VMnPN (Cc): determination of the biaxial strain in the (001) plane required for a specified in-plane stress

The aim is to establish, by MACE-MPA-0 calculations in MACE, the biaxial strain in the (001) plane at which the in-plane stress of VMnPN (Cc) equals -1.851 GPa to within 0.200 GPa. The settings that can be calculated are -1.6, -0.8, +0.8 and +1.6 %. Values in between cannot be run.

The first run, at +0.8 %, gives 1.344 GPa. Because more stretching needs more tensile stress, a value that is too high points towards -0.8 %. That setting is run next and yields -1.166 GPa. Drawing a straight line through the two most recent results puts the target near -1.24 %. At -1.6 %, the closest available setting, the result is -1.937 GPa. This is within tolerance of the target, so the search ends after three runs.